Calculations with SevenNet-l3i5 in SevenNet, made for one candidate at a time, are used to identify which of 11 crystals that contain aluminium has an elastic constant C44 of 21 GPa, within 3 GPa. The following table lists the mean nearest-neighbour distance of each candidate, known from earlier calculations.

| candidate | mean nearest-neighbour distance (Å) |
|---|---|
| LiAlTe2 (R-3m) | 2.8726 |
| Nb3AlPtMo3 (R3) | 2.6066 |
| Y2ScAlO6 (P-6m2) | 2.0300 |
| ZrAlCu2 (Heusler) | 2.7041 |
| Sr3NbAlO7 (I4mm) | 2.0950 |
| Al2PN (P3m1) | 2.0097 |
| Al4Co15 (P4/mmm) | 2.4723 |
| Sr2TaAlO6 (P4/mcc) | 2.1138 |
| CaLiAlCu (F-43m) | 2.8651 |
| Al2InAs3 (P3m1) | 2.5171 |
| V6AlIn (Pm-3) | 2.4071 |

Among crystals that contain aluminium, a larger mean nearest-neighbour distance has mostly gone with a lower elastic constant C44 in earlier results. The choice of candidate follows this.

For the first candidate, Nb3AlPtMo3, the elastic constant C44 comes out as 86 GPa.

Since the result exceeds the target, the next candidate is LiAlTe2, with a larger mean nearest-neighbour distance of 2.8726 Å. Its result is 14 GPa.

A linear estimate puts the target at a mean nearest-neighbour distance of about 2.8467 Å. Of the remaining crystals, CaLiAlCu is nearest, at 2.8651 Å, and it yields 25 GPa.

The search ended without a match. Based on the results gathered and the rule that guided the search, the wanted crystal was expected to have a mean nearest-neighbour distance between 2.8651 Å and 2.8726 Å, yet none of the untried candidates fell within that range. The closest result was that of CaLiAlCu, at 25 GPa.